The goal is a band gap of 3.7 eV, within 0.2 eV. There are 11 crystals that contain oxygen to choose from, and each is calculated with r2SCAN in the unnamed plane-wave code only when needed. From earlier calculations, the formation energy is already known for each candidate:

```
candidate	formation energy (eV/atom)
Ti3AsO2 (P-3m1)	-1.8547
LaLuAl2O6 (I-42m)	-3.5551
HfNbO4 (Cmmm)	-3.1849
ZrHfTi2O8 (Cm)	-3.5130
LaScO3 (I4/mcm)	-3.7929
ScInCdO4 (R3m)	-2.3090
LaSiO (R-3m)	-2.2943
Lu3AlO6 (R-3)	-3.7142
Sr2TaAlO6 (Fm-3m)	-3.3734
CaZr2SnO6 (P4/mmm)	-2.9356
CsNaNb2O6 (P4/mmm)	-2.5769
```

For crystals that contain oxygen, the formation energy and the band gap mostly move in opposite directions in earlier results, with a higher formation energy going with a smaller band gap. The choice below follows this.

We start with Ti3AsO2. Its band gap comes out as 0.0 eV. With the value below the target, HfNbO4 is chosen for its lower formation energy of -3.1849 eV/atom. It yields 0.0 eV. Too low. A lower formation energy is needed, so LaScO3 (-3.7929 eV/atom) is next, giving 3.7 eV. So LaScO3 is the answer, with 3.7 eV, found after three runs.